A target effective hole mass and where to find it among crystals that contain aluminium

The task is to find, among 11 crystals that contain aluminium, one with an effective hole mass of 1.2 mₑ (within 0.1 mₑ). Candidates are calculated one by one using r2SCAN in VASP. Relaxation of the structures was done separately, with PBE.

From earlier calculations, we already know the band gap of every candidate. The table lists them.

```
candidate,structure,band gap (eV)
Al6BAs6P,Imm2,1.2
ScAlGa2N4,P3m1,2.8
BaHfAl2O6,Imm2,4.4
Al2In5As3P4,R3m,0.7
GaAl3N4,P3m1,3.7
YAlO3,cubic perovskite,3.4
LuAlGaInO6,Cm,2.8
ScAlO3,R3c,5.3
Ga3AlAs4,Amm2,0.8
Al4P3N,P-43m,0.9
Al5SbAs3P3,Cm,0.6
```

Among crystals that contain aluminium, a larger band gap has mostly gone with a larger effective hole mass in earlier results. That guides the choice here. For YAlO3, the first candidate, the calculation gives 0.8 mₑ. The last result sits below the target. Next comes BaHfAl2O6, with its larger band gap of 4.4 eV, and it gives 1.2 mₑ. That fits the target of 1.2 mₑ. The crystal is found after two runs.